For Zn2Cd4Se5S (P3m1), the biaxial strain in the (0001) plane was sought at which the mean nearest-neighbour distance equalled 2.5097 Å to within 0.0006 Å. The mean nearest-neighbour distance was calculated with PBEsol using VASP. The calculations were restricted to -1.5, -1, -0.5 and 0 %, and no other settings were available.

The search began at 0 %, where the result was 2.5137 Å. The current value was too high, and because stretching a crystal usually moves its atoms apart, the search turned to the side this implied. At −1 % the result was 2.5061 Å. A straight line through the last two results reached the target at about −0.53 %. The nearest available setting was −0.5 %, which gave 2.5099 Å. The value was within the tolerance, so the search concluded after three runs.